# A target in-plane Young's modulus among single layers

The search covers 11 single layers and stops at one whose in-plane Young's modulus is 31.65 N/m, within 4.00 N/m. Calculations use PET-MAD-S 1.6 in UPET 0.3.1, one candidate per run.

For each candidate, the mean nearest-neighbour distance is already known from earlier calculations:

```
candidate  mean nearest-neighbour distance (Å)
PbSb2Te4                                  3.10
MoO2                                      2.03
MoS2                                      2.41
In2SeS                                    2.59
Ga2SeS                                    2.40
GeSnSe4                                   2.61
Al2SeS                                    2.39
HfS3                                      2.33
Zr2SeS3                                   2.59
LiSbBr4                                   2.78
MgBr2                                     2.68
```

Earlier results for single layers show that those with a larger mean nearest-neighbour distance mostly have a lower in-plane Young's modulus. The search uses this to choose the next candidate.

The first run, for LiSbBr4, yields an in-plane Young's modulus of 19.22 N/m. The result lies below the target. Next is GeSnSe4, whose mean nearest-neighbour distance of 2.61 Å is smaller, and the calculation gives 51.70 N/m. A straight line through the last two results puts the target at a mean nearest-neighbour distance of about 2.71 Å. Of the remaining candidates, MgBr2 comes nearest, at 2.68 Å, and gives 34.22 N/m. This crystal is the one that was looked for, and the search ends after three runs.